## Finding the share of In replaced by Al at which In5Sb2P3 (Cm) reaches a target lattice parameter c

The question: at which share of In replaced by Al does the lattice parameter c of In5Sb2P3 (Cm) reach 10.4085 Å, within 0.0300 Å? We answer it with PET-MAD-S 1.6 calculations in UPET. Only 0, 40, 60, 80 and 100 % can be used as settings.

First run: 80 %. Result: 10.1282 Å. This is too low. One run does not show which way to go. So a second run is made at 100 %. It gives 10.0010 Å.

Draw a straight line through the last two points. It hits the target near 36 %. The next run is at 40 % and gives 10.3915 Å. This is within the tolerance. The search ends after three runs.

All runs so far are collected in the table below, in order.

| share replaced (%) | c (Å) |
|---|---|
| 80 | 10.1282 |
| 100 | 10.0010 |
| 40 | 10.3915 |